Target: a density of 6.43 g/cm³ within 0.03 g/cm³ for Li2TaNbO6 (R3). Variable: pressure. Calculations: PBEsol, VASP 6.6.1. The admissible settings are 0, 3, 6, 9 and 12 GPa, and no others.

Run 1 (0 GPa): 5.75 g/cm³. The value so far is too low. Since pressure raises the density, the next setting is 6 GPa, on the side this indicates. It gives 6.12 g/cm³. The last two runs, joined by a straight line, put the target near 11.0 GPa. Run at 12 GPa, the closest available: 6.42 g/cm³. This is within the tolerance, and the search ends.

All runs described above are listed below in the order in which they were made.

| pressure (GPa) | density (g/cm³) |
|---|---|
| 0 | 5.75 |
| 6 | 6.12 |
| 12 | 6.42 |